## Screening crystals of space group P-6m2 for a chosen mean nearest-neighbour distance

Our task is to find, among 14 crystals of space group P-6m2, a crystal whose mean nearest-neighbour distance equals 2.235 Å within 0.040 Å. Calculations with PBE in VASP 6.6.1 are carried out for one candidate at a time.

We have at our disposal the mean atomic mass of each candidate, listed in the table below.

| candidate | mean atomic mass (u) |
|---|---|
| Ni4SiGe | 56 |
| InNi3Bi | 100 |
| Hf2Ta2CN3 | 97 |
| YBe2N2Cl | 28 |
| AlIn3Ag4 | 100 |
| Zr4ZnPbC2 | 83 |
| Mn2CdTe3 | 101 |
| Ni2CuMo | 69 |
| Cs4SnPBr3 | 102 |
| VWSb2 | 120 |
| ZnSnO2 | 54 |
| AlInCo2Cu2 | 64 |
| ZrHfN2 | 74 |
| SiCO4 | 17 |

The choice is guided by a tendency seen in earlier results for crystals of space group P-6m2: a higher mean atomic mass mostly goes with a larger mean nearest-neighbour distance.

The first calculation, for VWSb2, yields a mean nearest-neighbour distance of 2.717 Å. Too high a value calls for a lower mean atomic mass. The next candidate is Zr4ZnPbC2, at 83 u, and it yields 2.508 Å. From a linear estimate based on the last two results, the target should lie at a mean atomic mass of about 35 u. The nearest candidate left is YBe2N2Cl (28 u), which gives 2.012 Å. A linear estimate from the last two results places the target near a mean atomic mass of 53 u. The closest remaining candidate is ZnSnO2, with 54 u. It yields 2.235 Å. This crystal is therefore the one sought, and the search ends here.